The task is to find the share of Se replaced by Te at which the density of PdBiSe (P2_13) reaches 9.98 g/cm³, within 0.01 g/cm³. This is answered by calculations with PBEsol in VASP. Runs are possible at 0, 25, 50, 75 and 100 %, and at no intermediate or other setting.

A first run is made at 25 %. It gives 9.90 g/cm³. As the value falls short of the target and one point gives no direction, a second calculation is carried out at 50 %. It yields 9.93 g/cm³. A linear estimate from the last two results places the target at about 92 %. The closest setting available, 100 %, gives 10.02 g/cm³. The straight line through the two most recent results meets the target at roughly 78 %. At 75 %, the nearest setting available, the result is 9.97 g/cm³. This meets the target: at 75 %, the result is 9.97 g/cm³, after four runs in total.